We look for the biaxial strain in the (001) plane that brings the volume per atom of NaSr2LaTi4O12 (P-42m) to 12.244 Å³, within 0.020 Å³, calculating each setting with PBE in the unnamed plane-wave code. Only the settings -1.6, -0.8, 0, +0.8 and +1.6 % are available, so the search is limited to these values.

First setting: +0.8 %. Result: 12.115 Å³.

Because stretching a crystal usually gives it more volume and the current value is too low, the next setting to try is +1.6 %. This yields 12.245 Å³.

The result matches the target within the tolerance, so we stop here.